At which biaxial strain in the (100) plane does the strain normal to the plane of LaPd2Sb2 (P4/nmm) come to 0.7 %, within 0.1 %? I tried to answer this with r2SCAN calculations in VASP. I could only run the calculations at -1, -0.5, +0.5 and +1 %, so the answer has to come from those settings.

The first calculation, at +0.5 %, comes out at −0.7 %.

So far the value was too low. It is well established that a crystal that is stretched in a plane usually gets thinner across it, so the next setting to try was −1 %, and it gave 1.2 %.

Drawing a straight line through the last two results, I expect the target near −0.61 %. I ran the closest available setting, −0.5 %, and got 0.6 %.

This falls within the tolerance, and I stopped there.